I wanted to find, among 11 sheets that contain tungsten, one with an energy above the bulk of 0.457 J/m² give or take 0.003 J/m². Each candidate was calculated in turn with SevenNet-0+D3(BJ) in SevenNet.

I collected the mean nearest-neighbour distance of the candidates from earlier calculations in this table:

| candidate | form | mean nearest-neighbour distance (Å) |
|---|---|---|
| WTeS | 2 layers | 2.53 |
| W2Se3S | single layer | 2.47 |
| W3MoS8 | single layer | 2.41 |
| WMoS4 | 2 layers | 2.41 |
| WMoTe4 | single layer | 2.72 |
| WS2 | 5 layers | 2.41 |
| WSeS | single layer | 2.46 |
| WMoSe4 | 4 layers | 2.53 |
| Cu2WP2Cl2 | 4 layers | 2.28 |
| WSe2 | single layer | 2.54 |
| W2MoSe3S3 | 2 layers | 2.44 |

I chose the next candidate using a trend from earlier results: for sheets that contain tungsten, a larger mean nearest-neighbour distance mostly means a higher energy above the bulk.

I began with WTeS. Its energy above the bulk comes out at 0.681 J/m². With the value too high, the next candidate is Cu2WP2Cl2, with a smaller mean nearest-neighbour distance (2.28 Å). It yields 0.457 J/m². That matches 0.457 J/m², so this is the crystal I was after, found in two runs.